Finding the pressure that gives ZnGaTlO4 (R3m) a target mean nearest-neighbour distance

The task is to find the pressure at which ZnGaTlO4 (R3m) has a mean nearest-neighbour distance of 1.992 Å, within 0.001 Å. Calculations with WC in SIESTA provide the answer. You can run the calculation only at 0, 1.5, 3 and 4.5 GPa.

A first calculation at 0 GPa gives 2.004 Å. The current value is too high. From physics we know that pressure usually brings the atoms closer together, so 3 GPa is the sensible next choice. It yields 1.992 Å. With this result the search is complete.